Finding the pressure that gives YScAl2O6 (P2_1/c) a chosen density

At which pressure does the density of YScAl2O6 (P2_1/c) come to 4.362 g/cm³, within 0.010 g/cm³? Calculations with PBEsol in VASP give the answer. Results can be looked up for the settings 0, 2.5, 5 and 7.5 GPa, but not for any intermediate setting.

The first run, at 0 GPa, gives 4.168 g/cm³.

We know that pressure raises the density. With the value too low, the next run uses 2.5 GPa and gives 4.239 g/cm³.

The last two runs, joined by a straight line, point to about 6.8 GPa. The nearest available setting is 7.5 GPa. It gives 4.368 g/cm³.

With this result the target of 4.362 g/cm³ is met, and the search ends.

Here are all the runs from this section, in the order they were made.

```
pressure (GPa)	density (g/cm³)
0	4.168
2.5	4.239
7.5	4.368
```